Which crystal, of 10 crystals of space group P4/mmm, reaches a minimum direct gap of 0.71 eV, within 0.10 eV? Candidates are calculated singly with vdW-DF-cx in SIESTA 5.4.2. Atomic positions and cells were first relaxed with PBE. The table lists the known mean atomic mass for each candidate.

| candidate | mean atomic mass (u) |
|---|---|
| GaPb2SbO6 | 70.2 |
| LaYAl2O6 | 37.8 |
| NbGaPb2O6 | 67.3 |
| LiMg6GaO8 | 21.9 |
| CsRbSn2Br6 | 93.5 |
| BaHf2SnO6 | 70.9 |
| Sr2HfTiO6 | 49.8 |
| TiSnPb2O6 | 67.7 |
| Ba2SrZr3O9 | 52.0 |
| CsRbGe2Br6 | 84.3 |

Earlier results for crystals of space group P4/mmm suggest that a higher mean atomic mass usually comes with a smaller minimum direct gap. The search uses this. For TiSnPb2O6, the first candidate, the minimum direct gap comes out as 1.87 eV. Since the value is too high, CsRbSn2Br6 is tried next for its higher mean atomic mass of 93.5 u. It gives 0.67 eV. A match. Search finished after two runs.